The aim of this search is an effective hole mass of 1.80 mₑ within 0.10 mₑ among 12 crystals of three elements. The effective hole mass of each candidate was calculated individually with PBE in GPAW. Prior to these calculations, the crystal structures were relaxed with PBEsol.

From earlier calculations, I have the following values of band gap for the candidates.

```
candidate,band gap (eV)
Si4SnC5 (P3m1),0.60
GeSnF4 (C222_1),3.52
Li4SiO4 (Cmcm),5.50
TlAsI4 (Cmmm),0.31
Ga3AsP2 (I-4m2),1.41
Al3In2As5 (C2),1.03
Ga4AsP3 (Amm2),1.39
Zn2SnS3 (P3m1),0.45
LaYO3 (P-3m1),3.98
ZnPbS2 (P-4m2),0.64
ZnSiP2 (I-42d),1.28
Li7VO6 (R3),1.84
```

For crystals of three elements, earlier calculations show that the effective hole mass mostly rises with the band gap: a larger band gap usually comes with a larger effective hole mass. This guided my choice.

Starting with ZnPbS2, I obtain 0.57 mₑ. Because this is too low, I picked Ga3AsP2 next, with a larger band gap (1.41 eV). The calculation yields 0.18 mₑ. The result of Ga3AsP2 departs from the expected trend and moves away from the target, so more than the band gap is involved. The search went on. Since the result falls short of the target, the next candidate has a larger band gap. I took Li7VO6 (1.84 eV) and obtained 1.09 mₑ. To raise the result, I turned to GeSnF4, which has a larger band gap of 3.52 eV. Its result is 1.79 mₑ. That is within the tolerance of the target, and I stopped the search at this crystal.